**A wanted effective electron mass among crystals that contain oxygen: search notes**

I go through 12 crystals that contain oxygen one by one, calculating the effective electron mass with RPBE in SIESTA, until one is within 0.040 mₑ of 0.253 mₑ.

I collect the band gap of each candidate from earlier calculations in the table below.

```
candidate,structure,band gap (eV)
KAsO2,R-3m,0.5
Ba2Br2O,Cmmm,3.0
KYHf2O6,Amm2,4.0
KTaO3,R-3,4.5
CaTi2PbO6,P4/mmm,1.8
ZnAl4CdO8,F-43m,3.1
BaSrHfTiO6,F-43m,2.4
Y2O3,R-3c,4.6
HfSi2SnO8,Pmmm,1.3
Si2GeSnO8,Pmmm,1.2
MgZnCd2O4,Pm,0.7
HfTi2SnO8,Imm2,1.6
```

For crystals that contain oxygen, earlier results suggest that the effective electron mass is mostly larger where the band gap is larger. I pick candidates on that basis.

I start with Y2O3: 0.501 mₑ. That is above the target. I move to a smaller band gap and take KYHf2O6 (4.0 eV), which gives 1.237 mₑ. KYHf2O6 does not follow the guide: its result is further off. So band gap is not the only thing that matters, and I continue. Since the value is too high, I pick BaSrHfTiO6, whose band gap is smaller at 2.4 eV. Result: 0.684 mₑ. A straight line through the last two results puts the target at a band gap of about 1.2 eV. Of the candidates left, Si2GeSnO8 is nearest (1.2 eV), and it gives 0.257 mₑ. This is the crystal I was looking for, and the search ends after four runs.